Selecting from sheets that contain tellurium by ionisation energy

We search 14 sheets that contain tellurium for an ionisation energy of 5.179 eV, within 0.050 eV, with one PBE+D3(BJ) calculation in GPAW per candidate. Values of band gap for all candidates, taken from earlier calculations, are as follows.

| candidate | form | band gap (eV) |
|---|---|---|
| Ga5InTe6 | 2 layers | 1.2 |
| Ga2Te2ICl | 2 layers | 1.6 |
| Mo2TeSe2S | 2 layers | 1.2 |
| In6Te2Se3S | 2 layers | 1.0 |
| Ga3TeSe2 | 2 layers | 1.2 |
| InTeI | 2 layers | 1.8 |
| Bi2TeSe2 | parallel, Se over Bi | 0.8 |
| Bi4Sb2Te9 | 2 layers | 0.5 |
| Bi4Te2Se3S | single layer | 0.8 |
| CdMoTeO6 | single layer | 3.2 |
| CaAsTe3 | 3 layers | 0.6 |
| MoTe4Br | single layer | 1.0 |
| MoTe2 | parallel, Te over Te | 1.0 |
| Sb2Te2O | 2 layers | 0.4 |

Previous results for sheets that contain tellurium link a larger band gap mostly to a higher ionisation energy, and the choice is based on this. MoTe4Br comes first and gives 5.123 eV. Being too low, the result calls for a larger band gap. Mo2TeSe2S, with 1.2 eV, gives 5.196 eV. This is the crystal sought, and the search ends.